Finding the biaxial strain in the (0001) plane that gives Na2LiCuSe2 (P-6m2) the wanted mean nearest-neighbour distance

We want the biaxial strain in the (0001) plane at which Na2LiCuSe2 (P-6m2) has a mean nearest-neighbour distance of 2.6420 Å, within 0.0020 Å. The calculations for this are done with SevenNet-l3i5 in SevenNet. We can only run the calculations at the following settings: -1, -0.5, 0, +0.5 and +1 %. Values in between are not available.

At +0.5 %, the first calculation gives 2.6686 Å. The value so far is too high. Since stretching a crystal usually moves its atoms apart, the next run uses -0.5 %, and it gives 2.6505 Å.

Following a straight line through the last two runs, the target should be at about -0.97 %. So we try -1 %, the nearest available setting, and get 2.6413 Å. This falls within the tolerance, so the search is finished.

To sum up, this table shows each run we made, in the same order as in the text.

```
strain (%),mean nearest-neighbour distance (Å)
0.5,2.6686
-0.5,2.6505
-1,2.6413
```